**Finding the share of Ti replaced by Zr that gives HfTiO (P2/m) a chosen quasiparticle mass enhancement**

We seek the share of Ti replaced by Zr at which HfTiO (P2/m) has a quasiparticle mass enhancement of 1.12, to within 0.01, and we use PBEsol+DMFT in w2dynamics to find it. All structures enter these calculations after a prior relaxation with r2SCAN. DMFT describes the paramagnet at 600 K. We can run the calculation only at 0, 25, 50 and 75 %.

At 75 %, the starting point, the calculation yields 1.04.

With the first run at the outermost setting and its value too low, all remaining settings lie on a single side. The calculation therefore continues with 50 %, which yields 1.09.

A straight line through the two latest runs meets the target near 35 %. The closest setting on offer is 25 %. It returns 1.12.

This lies within the tolerance, and the search ends after three runs.